**Screening crystals of space group Pm by longitudinal speed of sound**

Goal: a longitudinal speed of sound of 7.1 km/s, to within 0.2 km/s. The candidates are 16 crystals of space group Pm. PBE calculations in VASP are run for one at a time.

From earlier calculations, we already have the mean nearest-neighbour distance for each candidate:

| candidate | mean nearest-neighbour distance (Å) |
|---|---|
| Al4AsP3 | 2.35 |
| Al2Ga2Sb3As | 2.58 |
| Al2AsP | 2.41 |
| Al2In2Sb2AsP | 2.54 |
| NbW2Mo | 2.77 |
| GaAl3N4 | 1.91 |
| AlGaSbP | 2.47 |
| Ga4TeSeS2 | 2.41 |
| SrPbS2O6 | 1.77 |
| In4Sb2AsP | 2.69 |
| MgZnCdHgSe4 | 2.57 |
| Cs3KAg2Sb2 | 3.29 |
| AlIn3As3P | 2.54 |
| Cd4TeSeS2 | 2.62 |
| Al2GaInN4 | 1.94 |
| AlGaB2N4 | 1.65 |

For crystals of space group Pm, earlier results help. When the mean nearest-neighbour distance is larger, the longitudinal speed of sound is mostly lower. The choice follows this trend. First up: In4Sb2AsP, with a longitudinal speed of sound of 3.7 km/s. Below target, so the search turns to a smaller mean nearest-neighbour distance. Al2GaInN4 has 1.94 Å and gives 7.6 km/s. Above target, so the search turns to a larger mean nearest-neighbour distance. Al4AsP3 has 2.35 Å and gives 7.0 km/s. That is close enough to 7.1 km/s. The search ends after three runs.